### Worked example: the strain along [010] under uniaxial stress at which TiSi2GeN4O2 (P1) reaches a given transverse strain

Here the strain along [010] under uniaxial stress is varied until the transverse strain of TiSi2GeN4O2 (P1) lies within 0.070 % of 0.724 %. Every run uses PBEsol and the program VASP. We are restricted to the settings -2.4, -1.2, +1.2 and +2.4 %, since runs are possible at these and at no others.

The opening run is made at −1.2 %, and it returns 0.356 %. It is known that a crystal that is stretched in one direction usually shrinks across it. With the present result too low, that points us towards −2.4 %, and the calculation there gives 0.714 %. This meets the target of 0.724 % within the tolerance, and the search ends after two runs.